## Finding the biaxial strain in the (0001) plane that gives PtS2 (CdI2 type) the wanted volume per atom

At which biaxial strain in the (0001) plane does the volume per atom of PtS2 (CdI2 type) reach 17.42 Å³, within 0.01 Å³? We answer this with calculations using PBE+D3(BJ) in GPAW 26.7.0. The available settings are -1, 0, +1 and +2 %, and runs can only be done at these values.

We start at 0 % and get 17.25 Å³. The value so far is too low. Since stretching a crystal usually gives it more volume, the next run uses +1 %, and it gives 17.31 Å³. The linear estimate from the last two runs is about +2.8 %. The closest setting we can use is +2 %, which gives 17.42 Å³. That is close enough to the target of 17.42 Å³, so the search stops here after three runs.